A target formation energy among crystals of space group P-3m1

The aim is to find, among 11 crystals of space group P-3m1, one with a formation energy of -0.3863 eV/atom, within 0.0700 eV/atom. Candidates are calculated one by one with LDA in CP2K 2026.2. Known values of the volume per atom, from earlier calculations:

```
candidate  volume per atom (Å³)
GaInSe2                  26.023
SnPb2Te2S                28.870
Ti3SnSe8                 21.619
GaCBr                    16.250
Sc2InN3                  11.381
AlGaCu2O4                10.175
Cd5HgSe6                 21.996
Sc2AlN3                   9.949
Sc2GaN3                  10.334
Bi2SbTe2S                28.518
Al2Ge2Te5                25.986
```

In earlier results for crystals of space group P-3m1, volume per atom and formation energy mostly rise together. A candidate with a larger volume per atom is therefore expected to have a higher formation energy. Sc2InN3 comes first. Its formation energy is -1.5818 eV/atom. Too low. Next comes Cd5HgSe6, with a larger volume per atom of 21.996 Å³. Result: -0.3886 eV/atom. A match. Search finished after two runs.